**Screening crystals that contain silicon for a wanted effective hole mass**

Using SIESTA 5.4.2 with LDA, candidates among 10 crystals that contain silicon are calculated one by one until one has an effective hole mass of 0.825 mₑ, within 0.070 mₑ.

Each candidate already has a calculated band gap. These are:

```
candidate              band gap (eV)
HfSi2GeO8 (P-1)                 2.56
Y2Ni2SiTe (R3m)                 0.41
SiC (wurtzite)                  2.14
Si9Ge5 (R3m)                    0.39
Sr2SiGeO6 (Fm-3m)               1.25
SiC3 (Fmm2)                     0.77
In2SiGeO7 (Cm)                  2.44
HfPtSi (half-Heusler)           1.39
Hf2SiSnO8 (I-4m2)               3.44
ZrSi3C4 (P3m1)                  0.48
```

Earlier results for crystals that contain silicon show that those with a larger band gap mostly have a larger effective hole mass. This guides the choice.

1. Beginning with Y2Ni2SiTe gives 0.396 mₑ.
2. To bring the value up, SiC3 is chosen (band gap 0.77 eV, larger). Result: 0.500 mₑ.
3. On a linear estimate, the required band gap is about 1.90 eV. The nearest remaining crystal, SiC with 2.14 eV, gives 0.807 mₑ.

That matches. Search done after three runs.